Finding the biaxial strain in the (001) plane at which SnO (P4/nmm) reaches a set minimum optical phonon frequency

Sought is the biaxial strain in the (001) plane that brings the minimum optical phonon frequency of SnO (P4/nmm) to 108.6 cm⁻¹, to within 0.4 cm⁻¹, as calculated with PBE+D3(BJ) in VASP. At settings other than 0, +1.2, +2.4 and +3.6 %, no runs are possible.

A first calculation at 0 % yields 111.2 cm⁻¹.

At the outermost setting the value was already too high. The remaining settings therefore all lie on one side, and +1.2 % comes next, giving 108.8 cm⁻¹. Here the result meets the target of 108.6 cm⁻¹ within the tolerance, and the search is finished.